This section looks among 13 crystals that contain silicon for one whose minimum direct gap lies within 0.200 eV of 6.558 eV. Each candidate was calculated in turn with RPBE+D3 in GPAW. The geometry of each crystal comes from a prior relaxation with PBEsol.

The following table gives the known mean atomic mass for every candidate.

```
candidate	mean atomic mass (u)
Si3N4 (P6_3/m)	20.0
ZnCu2SiTe4 (I-42m)	91.4
SiC (P3m1)	20.0
Si2GeSnO8 (Cmm2)	31.3
Si2SnO6 (C222)	30.1
SiO2 (I-42d)	20.0
SiO2 (P3_121)	20.0
SnSiO4 (P2_1/c)	35.1
SiO2 (P3_221)	20.0
CdSiCS (P3m1)	46.1
CdCu2SiTe4 (I-42m)	97.2
SiCO4 (P2_1)	17.3
SiGeO4 (P2_1)	27.5
```

Earlier results show a tendency among crystals that contain silicon: a higher mean atomic mass mostly goes with a smaller minimum direct gap. This served as a guide for the choice.

A first calculation for Si2GeSnO8 gave 2.545 eV.

As the result was below the target, the next candidate needed a lower mean atomic mass. Si3N4, with 20.0 u, gave 4.600 eV.

With the result too low, a lower mean atomic mass was called for, and SiCO4 (17.3 u) came next, giving 6.542 eV.

With this result inside the tolerance, this crystal is the one sought, found after three runs.